# Search among crystals of space group C2/m for a target mean nearest-neighbour distance

The aim is to find, among 12 crystals of space group C2/m, one with a mean nearest-neighbour distance of 2.0045 Å ± 0.0300 Å. Candidates are calculated one by one with SevenNet-l3i5 in SevenNet.

We already have the mean atomic mass for every candidate, as follows.

\begin{tabular}{lr}
\hline
candidate & mean atomic mass (u) \\
\hline
ScTaPb2S6 & 83.27 \\
SiGeSn2O8 & 38.84 \\
Ta2NbC3 & 81.81 \\
W3MoSi6Ge2 & 80.10 \\
MgBi2O6 & 59.81 \\
GePb5Se2S4 & 116.23 \\
Zr2Hf3N5 & 78.80 \\
Sc2InN3 & 41.13 \\
LiVS2 & 30.50 \\
NaCuO2 & 29.63 \\
CuIr & 127.88 \\
Hf3SnO8 & 65.18 \\
\hline
\end{tabular}

For crystals of space group C2/m, a higher mean atomic mass mostly goes with a larger mean nearest-neighbour distance. The choice of candidate follows this. We start with W3MoSi6Ge2, which gives 2.6341 Å. This is too high. A crystal with a lower mean atomic mass is next: NaCuO2, with 29.63 u. It gives 1.9918 Å. This is the crystal sought. The search ends after two runs.